The search covers 10 crystals of space group Pm-3m. Target: a transverse speed of sound of 3.8 km/s, within 0.1 km/s. Each candidate is calculated in turn, with PBE in Quantum ESPRESSO. Each candidate's mean atomic mass is listed below. No calculation is needed for it.

```
candidate  mean atomic mass (u)
Mg3CdO4                      31
Sr3CdF8                      44
Y4P3N                        58
La3InSi                     112
Rb8Se3S                      79
Sn3PbTe4                    134
Ba3MgS4                      71
Sc3PbC                       71
CaMg3O4                      22
Zr3NbN4                      53
```

Earlier results for crystals of space group Pm-3m show a trend. Those with a higher mean atomic mass mostly have a lower transverse speed of sound. This guides the choice.

1. The opening candidate, Zr3NbN4, yields 4.5 km/s.
2. The result exceeds the target. So the search moves to a higher mean atomic mass, picking Ba3MgS4 (71 u). The result is 2.6 km/s.
3. The linear estimate calls for a mean atomic mass near 60 u. The closest remaining candidate is Y4P3N, with 58 u. The result is 3.8 km/s.

This is the crystal that was looked for. The search took three runs.